**Finding the biaxial strain in the (001) plane that gives ZrAlCN (P4/mmm) a target Fermi velocity**

Runs with PBE in the unnamed plane-wave code are used to find the biaxial strain in the (001) plane at which the Fermi velocity of ZrAlCN (P4/mmm) equals 5.119 ×10⁵ m/s within 0.005 ×10⁵ m/s. Calculations are available only at the following settings: -1.5, -0.75, 0, +0.75 and +1.5 %.

The first run, at 0 %, gives 5.104 ×10⁵ m/s. This is too low, and one run does not show which way to go. A second run at -0.75 % gives 5.118 ×10⁵ m/s. The result is close enough to the target of 5.119 ×10⁵ m/s, and the search stops here.